At which biaxial strain in the (0001) plane does Al2PN (R3m) reach a volume per atom of 15.182 Å³, to within 0.050 Å³? This is settled by vdW-DF-cx calculations run in SIESTA. Runs can be done at -2.4, -1.2, 0, +1.2 and +2.4 % only.

A first run is made at 0 % and gives 15.321 Å³. With the value too high and the fact that stretching a crystal usually gives it more volume, −1.2 % is the next setting to run. It yields 15.060 Å³. Neither −1.2 % nor 0 % comes within tolerance of the target, although the two neighbours bracket 15.182 Å³. Of the two, −1.2 % is closer, at 15.060 Å³. By linear interpolation the target would sit at about −0.6 %.